**Searching crystals of space group Cm for a target band gap**

This search covered 11 crystals of space group Cm and sought a band gap of 1.3 eV, within 0.1 eV. Each candidate was calculated individually with r2SCAN using GPAW. The calculations were carried out on structures relaxed with PBE. The previously known mean atomic mass of the candidates is tabulated below.

| candidate | mean atomic mass (u) |
|---|---|
| Ga5InSb3P3 | 77 |
| AlGaIn2N4 | 48 |
| CuAg2TeS3I | 79 |
| YAlGa4N6 | 40 |
| Hg4B3SbO10 | 62 |
| W2MoSi5Ge | 75 |
| Nb6AsP5 | 66 |
| Zn2Al2GaInO8 | 36 |
| AlGa7As5P3 | 61 |
| Ga7InAs3P5 | 61 |
| Al2GaAsP2 | 43 |

The selection relied on a trend observed earlier for crystals of space group Cm: where the mean atomic mass was higher, the band gap was mostly smaller.

The search started with Al2GaAsP2 and obtained 1.9 eV. Since the value exceeded the target, the next candidate was chosen with a higher mean atomic mass. The calculation for AlGa7As5P3 (61 u) yielded 1.3 eV. The search among crystals ended here, as this candidate matched the target within the tolerance.